Which of 10 crystals of four elements has a density of 7.72 g/cm³, within 0.20 g/cm³? I calculated the density with r2SCAN in VASP 6.6.1, one candidate at a time. The table gives the mean atomic mass of each candidate, which I knew beforehand:

| candidate | structure | mean atomic mass (u) |
|---|---|---|
| Al2Ga2SbAs3 | Pm | 67.49 |
| Zn2GaAgS4 | Ama2 | 54.57 |
| YGaIn4N6 | P3 | 58.50 |
| AlGa6InSb8 | F-43m | 95.89 |
| Mg2AlAgS4 | Ama2 | 38.96 |
| Al2In2AsP3 | R3m | 56.43 |
| Ta3BiN4O4 | Cm | 72.65 |
| SiSn3Se7S | P1 | 80.76 |
| Hg6TeSe3S2 | P3m1 | 136.01 |
| Fe2Ni3Pd2Pt | Pmm2 | 86.96 |

Earlier results offer a useful hint for crystals of four elements. Those with a higher mean atomic mass mostly also have a higher density, so I chose with that in mind.

I began with Al2In2AsP3 and got 3.97 g/cm³. The result is below the target, so I picked AlGa6InSb8, whose mean atomic mass is higher at 95.89 u. It gives 5.36 g/cm³. The value is too low, so the next candidate has a higher mean atomic mass: Hg6TeSe3S2, at 136.01 u, giving 7.67 g/cm³. That meets the target of 7.72 g/cm³, so this crystal is the one.